The task was to determine the strain along [0001] under uniaxial stress that brings the minimum direct gap of La2SeO2 (P-3m1) to 2.561 eV within 0.020 eV. I used TPSS in VASP for this. For the structures themselves, I relied on an earlier relaxation with PBEsol. Please keep in mind that the runs are restricted to -2, -1, 0, +1 and +2 %.

The starting point was +1 %, where the result was 2.615 eV. Since the value was too high and the direction was not yet known, I made a second run at 0 %, obtaining 2.700 eV.

A linear estimate based on the last two runs gives about +1.6 %, so I took the nearest available setting, +2 %. It gave 2.530 eV. The search ends without a suitable setting. Between the neighbouring settings +1 % and +2 %, the results enclose 2.561 eV, yet both fall outside the tolerance. The nearest is +2 %, at 2.530 eV, and linear interpolation places the target at roughly +1.6 %.